**Pressure as a control on the band gap of AlGa2Sb3 (Imm2)**

Using PBE+D3(BJ) in CP2K, we searched for the pressure giving a band gap of 0.77 eV for AlGa2Sb3 (Imm2), to within 0.02 eV. The search was limited to the settings for which runs were possible, namely 0, 1.5, 3, 4.5 and 6 GPa.

The search began at 3 GPa, with a result of 0.71 eV.

Too low, with no direction known from one run: the next run was at 0 GPa and gave 0.44 eV.

The last step went the wrong way, so the next run was at 6 GPa, on the other side. It gave 0.81 eV.

With the target between the values at 3 GPa and 6 GPa, the next choice was 4.5 GPa. This gave 0.76 eV.

At 4.5 GPa, with 0.76 eV, the target of 0.77 eV was met. The search took four runs.

The table below lists all runs described above, in the order in which they were made.

| pressure (GPa) | band gap (eV) |
|---|---|
| 3 | 0.71 |
| 0 | 0.44 |
| 6 | 0.81 |
| 4.5 | 0.76 |